Target: an electron affinity of 1.31 eV, within 0.04 eV, among 11 films with (110) faces. Candidates are calculated sequentially with PBE+D3 in Quantum ESPRESSO. All structures were first relaxed with PBEsol and then used unchanged in the calculations.

Values of band gap from earlier calculations are available for all candidates:

```
candidate,crystal structure,film,band gap (eV)
In2SbP(110),–,"8 Å, Sb at the surface",0.504
AlAs(110),zinc blende,16.1 Å,0.971
SnSe2(110),I-42d,10.2 Å,1.132
In2AsP(110),–,"8 Å, As at the surface",1.147
GeSn(110),zinc blende,"10.8 Å, H-capped",0.514
MgGeAs2(110),I-42d,10.6 Å,0.906
AgCl(110),rock salt,9.6 Å,0.908
LiH(110),rock salt,14.1 Å,3.020
InAs(110),zinc blende,4.3 Å,1.535
In2PN(110),–,"8 Å, N at the surface",0.217
InP(110),–,"8 Å, P at the surface",1.325
```

For films with (110) faces, earlier calculations indicate that a smaller electron affinity mostly accompanies a larger band gap. The candidates are ranked accordingly. The search starts with MgGeAs2(110). Its electron affinity comes out at 4.27 eV. Since the value is too high, LiH(110) is tried next because of its larger band gap of 3.020 eV. Its result is 1.31 eV. As this falls within the tolerance, the search ends with this crystal after two runs.